Matching a wanted formation energy among crystals that contain calcium

Which of 14 crystals that contain calcium has a formation energy of -2.38 eV/atom, within 0.03 eV/atom? To answer this, the candidates are calculated one at a time with PBE+U in VASP 6.6.1.

For each candidate, the known mean atomic mass is listed below.

| candidate | mean atomic mass (u) |
|---|---|
| Ca2NdFe3O7 (Pmm2) | 38.8 |
| CaZrV2O8 (I-4m2) | 30.1 |
| CaV2F8 (I4/mmm) | 26.7 |
| Ca2Mg2MnO5 (R-3m) | 26.4 |
| Ca2HfMnO6 (Fm-3m) | 41.0 |
| NaCaCo2F7 (Imma) | 28.5 |
| Ca2CrNiO5 (Ima2) | 30.1 |
| Ca6ScCo3O12 (R32) | 29.7 |
| BaCaCr4O8 (Cmc2_1) | 36.7 |
| CaLaNi2O5 (P4/mmm) | 41.8 |
| Ca2MnSn2O7 (P-42_1m) | 40.4 |
| NaCaNi2F7 (Imma) | 28.5 |
| Ca2Mn2CdO7 (Cmcm) | 34.5 |
| CaCoP2O7 (P-1) | 24.8 |

Among crystals that contain calcium, the mean atomic mass and the formation energy mostly rise together. So a higher mean atomic mass points to a higher formation energy. This guides the next choice.

The first calculation is for CaV2F8. Its formation energy is -3.39 eV/atom. The result is too low. The next candidate is CaLaNi2O5, with a higher mean atomic mass of 41.8 u. It gives -2.23 eV/atom. A linear estimate from the last two results places the target near a mean atomic mass of 39.8 u. The closest remaining candidate is Ca2MnSn2O7 (40.4 u). It gives -2.33 eV/atom. A straight line through the last two results puts the target at a mean atomic mass of about 39.7 u. Of the candidates left, Ca2NdFe3O7 comes nearest, at 38.8 u. It gives -2.38 eV/atom. So this crystal meets the target of -2.38 eV/atom. The search stops.